## Matching a desired minimum direct gap within a set of crystals of space group I-42m

To find a crystal among 14 crystals of space group I-42m whose minimum direct gap is 1.741 eV, within 0.100 eV, we run PBE calculations in GPAW 26.7.0 for one candidate at a time. We already know the mean atomic mass of every candidate, as the table below shows.

```
candidate   mean atomic mass (u)
Li3PSe4                       46
Y2ZnSe4                       80
Li3PS4                        23
Li3SbTe4                      82
Li3PTe4                       70
TiTa2SnO8                     55
ZnIn2Se4                      87
Na3NbO8                       24
Mn2InCuTe4                   100
TiCu4S4                       48
ZrHf3O8                       63
K2TiHgTe4                    105
Cu2HgI4                      119
Zr3TiO8                       37
```

In earlier results for crystals of space group I-42m, the mean atomic mass and the minimum direct gap mostly move in opposite directions, those with a higher mean atomic mass having a smaller minimum direct gap. We follow this trend in choosing. We begin with TiTa2SnO8, which gives 0.724 eV. That falls short, so a crystal with a lower mean atomic mass is next. For Li3PS4, with a mean atomic mass of 23 u, we find 2.773 eV. Joining the two most recent results by a straight line, the target should lie at a mean atomic mass of roughly 39 u. We therefore try Zr3TiO8 (37 u) and obtain 3.475 eV. With Zr3TiO8 the result moved away from the target, so the mean atomic mass does not account for everything. Being above the target, this points to a higher mean atomic mass, so we try TiCu4S4 at 48 u. It yields 1.743 eV. The result agrees with 1.741 eV within the tolerance, so this is the crystal that was sought.